**Selection of a crystal from crystals that contain bromine by its density of states near the Fermi level**

A crystal with a density of states near the Fermi level of 0.436 states/eV per atom, to within 0.010 states/eV per atom, is to be found among 9 crystals that contain bromine. Each candidate is calculated in turn with r2SCAN+rVV10 in the unnamed plane-wave code. The geometries were taken from an earlier relaxation with rVV10. The candidates are listed below together with their known mean atomic mass.

| candidate | mean atomic mass (u) |
|---|---|
| MnFePBr (Pmm2) | 55.42 |
| InSnPBr (R3m) | 86.10 |
| ZrPtAs2Br2 (Pm) | 99.33 |
| Cd2FeBr5Cl (P3m1) | 79.52 |
| Ru2Br3Cl3 (Amm2) | 68.53 |
| TiCrBr2O2 (Pmm2) | 48.61 |
| ZrPtSb2Br2 (Pm) | 114.94 |
| LuSnPBr (R3m) | 101.14 |
| YSnPBr (R3m) | 79.62 |

For crystals that contain bromine, earlier results indicate that the density of states near the Fermi level mostly falls as the mean atomic mass rises. Candidates were therefore chosen on this basis. The first candidate is ZrPtAs2Br2, and its density of states near the Fermi level comes out as 0.213 states/eV per atom. The last value lies below the target. Moving to a lower mean atomic mass, Ru2Br3Cl3 (68.53 u) is calculated, and 0.714 states/eV per atom is obtained. The straight line through the two latest results indicates a mean atomic mass of about 85.62 u. Among those left, InSnPBr, at 86.10 u, is nearest. It yields 0.436 states/eV per atom. The target of 0.436 states/eV per atom is matched within the tolerance by this crystal, and the search was closed after three runs.